# Finding the pressure that gives HfSi3O8 (Fmm2) a chosen mean nearest-neighbour distance

Our aim is a mean nearest-neighbour distance of 1.6298 Å for HfSi3O8 (Fmm2), within 0.0010 Å, by choosing the pressure. We find the right setting through PBEsol calculations done with VASP. Only the following settings can be computed: 0, 1.5, 3 and 6 GPa.

At 0 GPa, the first calculation yields 1.6423 Å.
We know that pressure usually brings the atoms closer together. With the current value too high, this points to 3 GPa as the next setting, and the run there gives 1.6301 Å.
With this, the target of 1.6298 Å is met within the tolerance, and we stop.